Co3Si (P6_3/mmc): volume per atom controlled by strain along [1-100] under uniaxial stress

The aim was to find the strain along [1-100] under uniaxial stress for which the volume per atom of Co3Si (P6_3/mmc) equals 10.58 Å³ within 0.01 Å³. All runs used MACE-MPA-0 in MACE 0.3.16. Calculations are available only at the following settings: -3, -1.5, 0, +1.5 and +3 %.

The first run, at 0 %, gives 10.67 Å³.

It is known that stretching a crystal usually gives it more volume. As the value so far was too high, the search moved to −3 %, where the result was 10.59 Å³. At −3 %, the result of 10.59 Å³ lies within the tolerance, and the search ends after two runs.